This section concerns the pressure needed for the band gap of KCl (rock salt) to reach 7.7 eV, within a tolerance of 0.1 eV. I ran PBE0@PBE calculations in GPAW at successive settings. I took the crystal structures from earlier relaxations performed with PBEsol. Calculations can be carried out only at the following settings: 0, 2, 4 and 8 GPa.

I began at 0 GPa and obtained 7.3 eV.

My first run, at an end of the range of settings, fell short of the target. With every remaining setting on one side of it, I continued with 2 GPa and obtained 7.7 eV. This meets the target: at 2 GPa the value is 7.7 eV, reached after two runs.